At which share of Nb replaced by V does the density of states near the Fermi level of TaNbN2 (P31m) come to 0.17 states/eV per atom, within 0.01 states/eV per atom? This is determined here with AM05 calculations carried out in Quantum ESPRESSO. All structures entering these calculations had previously been relaxed with PBE. For this question, the available settings are 0, 33.3, 66.7 and 100 %. Runs at any setting in between cannot be made.

The initial run is made at 0 % and gives 0.12 states/eV per atom.
With the first run at an extreme setting and its value too low, all remaining choices lay on one side. Of these, 66.7 % was taken next. Its result was 0.20 states/eV per atom.
Drawing a straight line through the last two runs places the target near 42 %. The closest setting that can be used is 33.3 %, and there the result is 0.16 states/eV per atom.
With this result the target of 0.17 states/eV per atom is met within the tolerance, and the search ends.

The table below lists all of the runs described above, in the order in which they were carried out.

```
share replaced (%)  DOS within 0.4 eV of the Fermi level (states/eV per atom)
0                                                                        0.12
66.7                                                                     0.20
33.3                                                                     0.16
```